The task is to find a biaxial strain in the (001) plane for NiSi3P4 (I-42m). At that biaxial strain in the (001) plane, the minimum direct gap should be 0.48 eV, within 0.01 eV. Calculations with PBEsol in GPAW answer this. The settings at which a calculation may be performed are restricted to -1, 0, +1 and +2 %.

The first run is at +1 %. It gives 0.44 eV. The value is below the target. The direction is not yet known. A second run at +2 % gives 0.41 eV. A linear estimate from the last two runs points to about −0.3 %. The run at 0 % is the nearest possible. Its value is 0.48 eV. The target is 0.48 eV, and this is within the tolerance. We stop here.

Here are all the runs described above. They are listed in the order they were made.

```
strain (%)  minimum direct gap (eV)
1                              0.44
2                              0.41
0                              0.48
```